For Sc3GaO6 (R3), we search for the pressure that yields a minimum direct gap of 4.267 eV within 0.005 eV, running PBEsol calculations in VASP 6.6.1. Runs are available at 0, 5, 10 and 20 GPa and at no other settings.

We begin at 0 GPa and obtain 4.218 eV.

Because the opening run already sits at the end of the range and falls short of the target, the search can only continue in one direction. The next run uses 5 GPa and yields 4.268 eV.

This is within the tolerance of the target value, so the search ends.

Interpolating between the runs, we expect exactly 4.267 eV at about 4.90 GPa.